### Adjusting pressure to obtain a given density for SrGeO3 (cubic perovskite)

For SrGeO3 (cubic perovskite), we seek the pressure that brings the density to 6.409 g/cm³, allowing a deviation of 0.020 g/cm³. The values come from VASP 6.6.1 calculations with r2SCAN. Calculations are available at 0, 5, 10 and 15 GPa and at no other settings.

A first calculation is made at 15 GPa and returns 6.687 g/cm³.

The value so far is too high. Since pressure raises the density, the next setting is 5 GPa, which gives 6.412 g/cm³. With this result inside the tolerance, the search stops here, having taken two runs.